We want the share of Co replaced by Zn at which CoSi (CsCl type) has a lattice parameter a of 2.7595 Å, give or take 0.0010 Å, and find it with PBEsol in the unnamed plane-wave code. The set of possible runs is fixed: 0, 3.12, 6.25 and 12.5 %.

We start at 6.25 %, which gives 2.7669 Å. Too high, then, and with one run there is no telling which direction helps. A run at 3.12 % follows and yields 2.7594 Å. This meets the target of 2.7595 Å within the tolerance, so no further runs are needed. If we interpolate between the runs, exactly 2.7595 Å corresponds to about 3.16 %.